Using SevenNet-0 in SevenNet 0.13.0, I calculated the maximum zone-centre phonon frequency without LO shift for one candidate at a time, to find which of 15 crystals of space group P4/mmm reaches 367 cm⁻¹ within 30 cm⁻¹. As a starting point, here are the mean nearest-neighbour distances of the candidates from earlier calculations.

```
candidate	mean nearest-neighbour distance (Å)
Ba2Hf3PbO9	2.2616
Ba2NaLaTi4O12	2.1322
Rb2SnPbF6	2.5804
Mn6GeSnC2	2.0635
NbW3	2.7823
Tl2PBr	3.2075
CaCd2PbO4	2.3155
Ba2ZrTaO6	2.2487
Ti2Nb2Co5Ni	2.5187
BaHf2PbO6	2.2578
SrNb2PbO6	2.2033
K2IBr	3.5962
LiAlPb2O6	2.2613
Sn2SeS	2.9785
NaCa	3.8412
```

For crystals of space group P4/mmm, earlier results indicate that the maximum zone-centre phonon frequency without LO shift is mostly lower where the mean nearest-neighbour distance is larger. The choice of candidates followed this.

The first candidate was Ba2Hf3PbO9, for which the maximum zone-centre phonon frequency without LO shift came out as 737 cm⁻¹. The result being too high, the next candidate was Sn2SeS, which has a larger mean nearest-neighbour distance (2.9785 Å). It gave 69 cm⁻¹. A linear estimate from the last two results gives a mean nearest-neighbour distance of about 2.6587 Å. The closest remaining candidate is Rb2SnPbF6, with 2.5804 Å, which gave 347 cm⁻¹. The search can stop here, as this crystal matches the target value, 367 cm⁻¹.